Finding the pressure at which MoC (WC type) reaches a target minimum optical phonon frequency

The question is at which pressure the minimum optical phonon frequency of MoC (WC type) reaches 548.47 cm⁻¹, within 2.00 cm⁻¹. We answer it with PBE calculations in VASP 6.6.1. The settings we can actually compute are 0, 3, 6, 9 and 12 GPa, and no others.

The first calculation is at 0 GPa, and it gives 516.53 cm⁻¹. The first run used a setting at the end of the range. Its result was too low. Only settings on one side remain. The next run uses 3 GPa. It gives 527.57 cm⁻¹. Fit a straight line to the last two results and the target lands at roughly 8.7 GPa. At 9 GPa, the nearest setting, we get 548.49 cm⁻¹. That is inside the tolerance. No further runs are needed.